Adjusting pressure to reach a target volume per atom for Zr2Ni (I4/mcm)

I want the pressure that brings the volume per atom of Zr2Ni (I4/mcm) to 17.134 Å³, within 0.030 Å³, and I find it through PBEsol calculations in VASP. In this workflow I am limited to the settings 0, 1.5, 3 and 4.5 GPa.

The first run, at 0 GPa, gives 17.695 Å³. The value so far is too high. Since pressure lowers the volume per atom, I moved to 1.5 GPa, which gave 17.495 Å³. Drawing a straight line through the last two points, I expect the target at about 4.2 GPa. The run at 4.5 GPa, the nearest setting, gives 17.124 Å³. The value is within the tolerance, which completes the search in three runs.